Which of the crystals that contain palladium has the Grüneisen parameter I need

This page records a search among 15 crystals that contain palladium for a Grüneisen parameter of 0.8 (tolerance 0.1). Calculations were done one by one with PBEsol in Quantum ESPRESSO 7.5.

The bulk modulus of each candidate is already known from earlier calculations, and I list it in the table below.

```
candidate   structure  bulk modulus (GPa)
ScPd        CsCl type                 126
ZnPdF6            R-3                  37
Pd3Pb      Cu3Au type                 161
LiPd2Si       Heusler                 159
BaPd5          P6/mmm                 123
VPd2             Immm                 225
LiGa2Pd       Heusler                 101
Li2GaPd         F-43m                  77
Sc2NiPd       Heusler                 123
YPd2Pb        Heusler                 112
PdRu           P4/mmm                 273
HfAlPd2       Heusler                 175
PdTe        NiAs type                 117
HfAlPd2      P6_3/mmc                 171
ScPd3      Cu3Au type                 170
```

For crystals that contain palladium, earlier results point to a pattern: a higher bulk modulus usually comes with a larger Grüneisen parameter. That is what I went by here.

I started with ScPd, which gives 2.1. Since the result is above the target, I picked ZnPdF6, with a lower bulk modulus of 37 GPa. Its result is 0.7. This is the crystal I was looking for, so the search ends here.